Which of 14 crystals that contain scandium has a band gap of 1.05 eV, within 0.10 eV? To answer this, PBE calculations in CP2K were run for one candidate at a time. The candidates and their known mean atomic masses are listed below.

| candidate | mean atomic mass (u) |
|---|---|
| ScGaO3 (Cm) | 32.54 |
| LaSc2FeO6 (R32) | 38.07 |
| Sc4GeO8 (C2/m) | 29.27 |
| LaSc2N3 (P-3m1) | 45.14 |
| Sc2AlRuO6 (R3) | 31.40 |
| Sc3GaN4 (R-3m) | 32.58 |
| Sc2ZrAs2Se2 (Pmmm) | 69.85 |
| La2Sc2Si3 (P-6m2) | 64.57 |
| YSc3In2N6 (Pmm2) | 44.79 |
| CaSc2ZrO6 (R3) | 31.72 |
| YScAl2O6 (P2_1/c) | 28.38 |
| Sc5In2N7 (I4/mmm) | 39.46 |
| ScAl3O6 (Pm) | 22.19 |
| Y2Sc2AlN5 (I4/mmm) | 36.47 |

Earlier data on crystals that contain scandium linked a higher mean atomic mass with a smaller band gap in most cases. This relation, limited to crystals that contain scandium, directed the search.

1. The search began with La2Sc2Si3, which gave 0.00 eV.
2. Below target, so the search moved to a lower mean atomic mass: LaSc2N3 (45.14 u) gave 0.00 eV.
3. The result lay below the target. The next candidate, LaSc2FeO6, had a lower mean atomic mass (38.07 u) and gave 0.95 eV.

With this result inside the tolerance, the crystal was identified and no further candidates were examined. The search used three runs.